Among 12 chlorine-doped crystals, one with a change in volume per atom within 0.10 % of 3.23 % is sought. Calculations with PBEsol in the unnamed code are run for one candidate at a time. The table below lists the distance to the site's neighbours of each candidate, taken from earlier calculations.

| candidate | crystal structure | defect | mean distance to neighbours (Å) |
|---|---|---|---|
| Sc2O3 | C2/m | Cl-doped, cell of 30 atoms | 2.51 |
| Ba2LaRuO6 | R-3 | Cl-doped, cell of 30 atoms | 2.39 |
| Mg2GaCuSe4 | I-42m | Cl-doped, cell of 40 atoms | 2.65 |
| WMoN2 | P3m1 | Cl-doped, cell of 32 atoms | 2.32 |
| MgSb2O6 | P4_2/mnm | Cl-doped, cell of 36 atoms | 2.39 |
| Ag2HgSiSe2S2 | C2 | Cl-doped, cell of 32 atoms | 2.10 |
| Cu3AsSe4 | I-42m | Cl-doped, cell of 32 atoms | 2.51 |
| Zn2TeSe | P-4m2 | Cl-doped, cell of 32 atoms | 2.63 |
| PdS | P4_2/m | Cl-doped, cell of 32 atoms | 2.41 |
| CsBe2BO3F2 | R32 | Cl-doped, cell of 36 atoms | 1.79 |
| Ba3SrTa2O9 | P6_3/m | Cl-doped, cell of 30 atoms | 3.02 |
| BaSrTa2O6 | P4/mmm | Cl-doped, cell of 40 atoms | 2.33 |

Guided by earlier results for chlorine-doped crystals, the search assumes that a larger distance to the site's neighbours mostly means a smaller change in volume per atom. Starting with Cl-doped CsBe2BO3F2, the calculation gives 3.72 %. Since the value is above the target, a candidate with a larger distance to the site's neighbours is chosen: Cl-doped Ag2HgSiSe2S2, at 2.10 Å. Its result is 3.24 %. Here the search is complete. This is the crystal that matches 3.23 %.